The density of crystals that contain copper: selecting a candidate with a desired value

Among 14 crystals that contain copper, a crystal is sought with a density of 7.9 g/cm³, within a tolerance of 0.4 g/cm³. The density of each candidate is calculated in turn with PET-OMat-S, using UPET. The table below gives the mean atomic mass of every candidate, which is known in advance.

| candidate | structure | mean atomic mass (u) |
|---|---|---|
| CoCu2SiTe4 | I-42m | 91 |
| NiCuAuSn | F-43m | 109 |
| AlCu3Ag | R3m | 65 |
| NiCu4Ag3 | Pmm2 | 80 |
| TiCuAg2 | P3m1 | 82 |
| TaCoCuIr | Pmmm | 124 |
| K2CuP | Cmcm | 43 |
| Cu6SeS5 | Cm | 52 |
| ZrCu5 | F-43m | 68 |
| TaCu2 | cubic Laves | 103 |
| CdCu3O4 | P3m1 | 46 |
| Y2Ga8Cu | P4/mmm | 73 |
| InCuAg4Sn2 | Pm | 106 |
| CuPt3 | Cu3Au type | 162 |

Among crystals that contain copper, a higher mean atomic mass has in earlier results mostly gone together with a higher density. The search draws on this tendency.

1. The first calculation, for TiCuAg2, gives a density of 8.4 g/cm³.
2. This result is too high, so a crystal with a lower mean atomic mass is taken next: NiCu4Ag3, with a mean atomic mass of 80 u. It gives 9.5 g/cm³.
3. With NiCu4Ag3, the result moves away from the target, in contrast to what the rule of thumb suggests. Since the mean atomic mass is clearly not decisive by itself, the search is continued. Since the value exceeds the target, the next candidate should have a lower mean atomic mass. The choice falls on ZrCu5 (68 u), which gives 8.4 g/cm³.
4. A linear estimate from the last two results suggests a mean atomic mass of roughly 63 u. Among the candidates left, AlCu3Ag (65 u) is nearest, and its calculation yields 7.8 g/cm³.

Accordingly, this is the crystal that was looked for, and no further candidates need be examined.